To find which of 11 crystals that contain gallium reaches a formation energy of -0.2081 eV/atom within 0.0200 eV/atom, calculations with PBE in CP2K 2026.2 are made candidate by candidate.

For each candidate, earlier calculations give the mean nearest-neighbour distance shown in the table.

\begin{tabular}{lrr}
\hline
candidate & structure & mean nearest-neighbour distance (Å) \\
\hline
GaBP2 & P-4m2 & 2.122 \\
AlGa5N6 & Cm & 1.951 \\
AlGaBi2 & P4/mmm & 3.260 \\
AlGa2InAs2N2 & Pmm2 & 2.184 \\
Al2Ga2AsP3 & Cm & 2.394 \\
Y3GaN4 & P-43m & 2.146 \\
GaIn2As3 & I-4m2 & 2.600 \\
LiGa2Ge & Heusler & 2.887 \\
GaInSbAs & P3m1 & 2.605 \\
GaIn3As2P2 & R3m & 2.544 \\
Ga5InAs5P & P3m1 & 2.497 \\
\hline
\end{tabular}

Among crystals that contain gallium, a larger mean nearest-neighbour distance has mostly gone with a higher formation energy in earlier results, and this guides the search.

1. The search starts with LiGa2Ge, which gives -0.0525 eV/atom.
2. With the result above the target, GaInSbAs is chosen for its smaller mean nearest-neighbour distance of 2.605 Å. It gives -0.2079 eV/atom.

The crystal thus meets the target within the tolerance, and the search ended.